The aim is to find the strain along [100] under uniaxial stress at which TiNbSi2Ge2 (C2) has a volume per atom of 15.051 Å³, within 0.009 Å³. Method: PET-MAD-S 1.6 in UPET. The available settings are -1, -0.5, 0, +0.5 and +1 %, and no others can be run.

The first run, at 0 %, gives 15.074 Å³.

The value so far is too high. Since stretching a crystal usually gives it more volume, the next setting is −1 %. It gives 14.980 Å³.

With the target between −1 % and 0 %, −0.5 % is tried next. It gives 15.027 Å³.

Neither neighbour is within the tolerance: −0.5 % and 0 % bracket 15.051 Å³ but both miss. Closest: 0 %, at 15.074 Å³. A straight line between the two gives roughly −0.24 %.